# Matching a wanted formation energy within crystals that contain vanadium

The task: find, among 15 crystals that contain vanadium, a crystal whose formation energy is -2.882 eV/atom within 0.100 eV/atom. We run r2SCAN in VASP, one candidate at a time.

Earlier calculations give the mean nearest-neighbour distance of each candidate. The table below lists them.

| candidate | structure | mean nearest-neighbour distance (Å) |
|---|---|---|
| MgVO2 | C2/m | 2.085 |
| Nb5VN6 | P-6 | 2.070 |
| VPbNO2 | P4/mmm | 2.089 |
| TiVSi2 | R-3m | 2.467 |
| Zr2V2C3N | R-3m | 2.195 |
| Rb2NbVO6 | Fm-3m | 2.107 |
| Zr3VC2N2 | R3m | 2.231 |
| V3Ge4Sn | P-43m | 2.478 |
| VF3 | R-3c | 1.941 |
| V2W2BC3 | Cm | 2.002 |
| RbV2O5 | Pmmn | 1.880 |
| MgTaVO6 | Cm | 1.816 |
| VPbS2 | P6_3/mmc | 2.504 |
| NaVAgF6 | F-43m | 2.030 |
| VInO3 | R3c | 2.019 |

The choice follows a trend seen for crystals that contain vanadium. Earlier results show that a larger mean nearest-neighbour distance mostly comes with a higher formation energy. The first candidate is V2W2BC3, and its formation energy comes out as 0.052 eV/atom. Too high, which points to a smaller mean nearest-neighbour distance. RbV2O5, at 1.880 Å, gives -2.607 eV/atom. Fit a straight line to the last two results and the target falls at a mean nearest-neighbour distance of roughly 1.867 Å. We take MgTaVO6, with 1.816 Å, and get -2.872 eV/atom. So this crystal is the one we were looking for.